## Screening crystals of space group P2_1/c for a specified band gap

Among 12 crystals of space group P2_1/c, a crystal is sought with a band gap of 0.97 eV, within a tolerance of 0.10 eV. The band gap of each candidate is calculated in turn with r2SCAN+D3(BJ), using the unnamed plane-wave code. The volume per atom of each candidate is known from earlier calculations and is listed below.

```
candidate      volume per atom (Å³)
SiTe2                        33.692
H2SeC4N                      12.286
H3SeC4                       12.046
H4SeCN2                      12.521
ZnH10C10Br4N2                13.537
H2C3S2                       13.553
CdH6C2                       10.008
AsCl5                        29.061
As2Se3                       26.172
HfO2                         11.443
ZnH10C10N2Cl4                12.197
H3C4S3N                      13.397
```

Earlier results for crystals of space group P2_1/c show that those with a larger volume per atom mostly have a smaller band gap, and this guides the choice of candidates. For H4SeCN2, the first candidate, the calculation yields 4.24 eV. Being too high, this value points to a crystal with a larger volume per atom. SiTe2, with 33.692 Å³, is calculated next and gives 1.01 eV. This identifies the crystal sought, and the search concludes after two runs.